**How to pick, from films that contain lithium, a crystal with a chosen electron affinity**

We want to find, among 9 films that contain lithium, a crystal with an electron affinity of 3.668 eV, allowing 0.080 eV either way. The electron affinity is calculated for one candidate after another with PBE in Quantum ESPRESSO. Here is the band gap for each candidate, as found in earlier calculations.

```
candidate         crystal structure    film  band gap (eV)
LiCl(11-20)                wurtzite   9.8 Å           5.86
LiScS2(11-20)                  R-3m   7.4 Å           2.01
Na3Li3Sb2(11-20)               P3m1   7.6 Å           0.66
LiCdAs(110)            half-Heusler   8.9 Å           0.51
Na2LiF3(10-10)                P-3m1  11.0 Å           5.08
LiPbIO(010)                    C2/m  10.1 Å           2.63
Li2O(110)              antifluorite   8.2 Å           3.33
LiTaO3(11-20)                   R-3   5.3 Å           4.01
Li2Zn2AsP(11-20)                R3m   8.3 Å           1.15
```

Earlier results tell us something helpful about films that contain lithium: those with a larger band gap mostly have a smaller electron affinity. We let this guide the search. To begin, we take Li2Zn2AsP(11-20), which gives 2.924 eV. We are below the target, so we go to LiCdAs(110), whose band gap of 0.51 eV is smaller. This gives 3.694 eV. After two runs, we have our answer: LiCdAs(110), with 3.694 eV, meets the target of 3.668 eV.